Which of the crystals of space group Cmc2_1 that contain oxygen has the minimum direct gap we are after

The question was which of 15 crystals of space group Cmc2_1 that contain oxygen has a minimum direct gap of 3.09 eV, within 0.09 eV. I calculated the minimum direct gap one candidate at a time with PBE in Quantum ESPRESSO.

Earlier calculations already give the mean nearest-neighbour distance of every candidate, listed below.

| candidate | mean nearest-neighbour distance (Å) |
|---|---|
| Si2As2O | 1.956 |
| TaAlO4 | 1.852 |
| Ti3N2O3 | 1.932 |
| LaTaO4 | 2.039 |
| K2PbO3 | 2.319 |
| Sc2ZrSiO7 | 1.894 |
| Rb2PbO3 | 2.372 |
| Cs2PbO3 | 2.433 |
| Sc2ZrHfO7 | 2.030 |
| Sc2ZrGeO7 | 1.953 |
| ScTaO4 | 1.969 |
| Bi2SiO5 | 1.916 |
| SiSb2O5 | 1.839 |
| SiAs2O5 | 1.744 |
| Si2N2O | 1.677 |

Among crystals of space group Cmc2_1 that contain oxygen, a larger mean nearest-neighbour distance has mostly gone with a smaller minimum direct gap in earlier results. That steered which candidate I picked next.

Ti3N2O3 came first and gave 1.88 eV. To bring the value up, I chose Si2N2O, with a smaller mean nearest-neighbour distance of 1.677 Å, and it gave 4.87 eV. A straight line through the last two results puts the target at a mean nearest-neighbour distance of about 1.829 Å. Of the candidates left, SiSb2O5 comes nearest (1.839 Å), and it gave 2.66 eV. Since the result was too low, I moved to a crystal with a smaller mean nearest-neighbour distance, SiAs2O5 (1.744 Å), and got 3.12 eV. So the answer is SiAs2O5, at 3.12 eV. It took four runs.